### Matching a target band gap within crystals of three elements

This search covers 10 crystals of three elements. The target band gap is 2.404 eV, within 0.200 eV. Candidates are calculated one after the other with r2SCANh in VASP. These calculations start from structures relaxed with another method, PBE. Each candidate's mean atomic mass is already available:

| candidate | structure | mean atomic mass (u) |
|---|---|---|
| SiGeO4 | Fmmm | 27 |
| Li2ClF | P4/mmm | 17 |
| MgMnSe2 | P-4m2 | 59 |
| ScAlN2 | P4/mmm | 25 |
| CdHg4Te5 | I-4m2 | 155 |
| ScAl3N4 | Cm | 23 |
| In3BiO6 | R3 | 65 |
| Ga2AsP | P3m1 | 61 |
| TaAsO5 | P4/nmm | 48 |
| Pb2SeS | C2/m | 131 |

For crystals of three elements, earlier results link mean atomic mass and band gap. A higher mean atomic mass mostly comes with a smaller band gap. The choice below follows this.

First candidate: Li2ClF. Its band gap comes out at 8.114 eV.

The last result is too high, so the search moves to a higher mean atomic mass. CdHg4Te5 (155 u) gives 0.169 eV.

A straight line through the last two results puts the target at a mean atomic mass of about 116 u. Of the candidates left, Pb2SeS comes nearest with 131 u, and it gives 1.093 eV.

The last result is too low, so the search moves to a lower mean atomic mass. In3BiO6 (65 u) gives 2.809 eV.

Status after four runs: no crystal found. The wanted mean atomic mass lies between 65 u and 131 u, according to the data and the search rule. No candidate left to try has a mean atomic mass in this window. The closest result came from In3BiO6 (2.809 eV).